Locating the biaxial strain in the (0001) plane at which Na2HCl (R-3m) attains a target minimum direct gap

This search seeks the biaxial strain in the (0001) plane for which Na2HCl (R-3m) has a minimum direct gap of 3.958 eV, with a tolerance of 0.010 eV. Each run is a PBEsol calculation performed in VASP. Within this study, a crystal can be evaluated at 0, +1, +2 and +3 % only.

Starting at 0 %, one obtains 3.980 eV.

The initial calculation was made at an extreme setting and produced a value above the target. This leaves only settings on one side, and the search proceeds to +1 %, for which the result is 3.926 eV. The adjacent settings 0 % and +1 % enclose the target of 3.958 eV between their results, and no further setting lies between them. Neither result is within the tolerance. The closest result is that of 0 %, 3.980 eV, and a straight line between the two reaches the target near +0.4 %.